## A search over the biaxial strain in the (001) plane for the volume per atom of Ge (diamond)

The volume per atom of Ge (diamond) depends on the biaxial strain in the (001) plane, and the task is to find the setting at which it equals 22.827 Å³ within 0.060 Å³. All calculations use LDA in GPAW. Runs can be carried out only at 0, +1.2, +2.4 and +3.6 %, so the answer has to be found among these settings.

At 0 %, the first run gives a value of 22.327 Å³. So far the value is too low. Since stretching a crystal usually gives it more volume, the next setting should lie on the side that corrects this, and +2.4 % was chosen. It gave 22.963 Å³.

The runs at 0 % and +2.4 % fall on either side of the target, and so +1.2 %, lying between them, is chosen next. It yields 22.646 Å³. The target of 22.827 Å³ lies between the results for +1.2 % and +2.4 %, which are neighbouring settings, yet neither result falls within the tolerance. The closest is +2.4 %, with 22.963 Å³. A straight line between the two results reaches the target at about +1.9 %.